Among 8 crystals of space group Fd-3m, one with a minimum direct gap of 4.9 eV within 0.1 eV is sought. The calculations use HSE06@PBE in GPAW 26.7.0, one candidate at a time. Before these calculations, all structures were relaxed with LDA. Below, each candidate is listed with its known mean atomic mass.

| candidate | mean atomic mass (u) |
|---|---|
| NaAg3S2 | 68.5 |
| NaAu3S2 | 113.0 |
| Hf3N4 | 84.5 |
| K3NaS2 | 34.1 |
| Zr3N4 | 47.1 |
| NaLi3S2 | 18.0 |
| Ge3N4 | 39.1 |
| Si3N4 | 20.0 |

For crystals of space group Fd-3m, earlier results indicate that minimum direct gap mostly falls where mean atomic mass is higher. The search uses this to pick candidates.

The first candidate is Ge3N4, with a minimum direct gap of 3.5 eV.

The value lies below the target. A candidate with a lower mean atomic mass is needed. Si3N4, at 20.0 u, gives 4.9 eV.

This crystal is the one that was looked for, and the search ends here.